**Which of the crystals that contain oxygen has the wanted density?**

Among 14 crystals that contain oxygen, which one reaches a density of 8.487 g/cm³ within 0.300 g/cm³? The density is calculated for a single candidate at a time, using vdW-DF-C09 in SIESTA. The mean atomic mass of each candidate is already known and is listed below.

| candidate | structure | mean atomic mass (u) |
|---|---|---|
| WMoO6 | Pm | 47 |
| Mg2SiO4 | spinel | 20 |
| CsO | Immm | 74 |
| WMoO4 | P-6m2 | 57 |
| IrO2 | Pa-3 | 75 |
| Sr3VO4 | Pm-3m | 47 |
| PbTiO3 | P4mm | 61 |
| IrWO4 | P-6m2 | 73 |
| TaNb2AsO10 | Pm | 43 |
| YIO | P4/nmm | 77 |
| MgTiO3 | P4mm | 24 |
| MgSnO2 | Imma | 44 |
| LiVO2 | R-3m | 22 |
| BaTiO3 | P4mm | 47 |

To choose the next candidate, we rely on a trend seen in earlier results for crystals that contain oxygen: a higher mean atomic mass mostly comes with a higher density.

Our first choice is MgTiO3. Its density is 3.307 g/cm³. Since this falls short, the next candidate should have a higher mean atomic mass. We take PbTiO3, with 61 u, and get 8.213 g/cm³. With this result inside the tolerance, the search has found its crystal after two runs.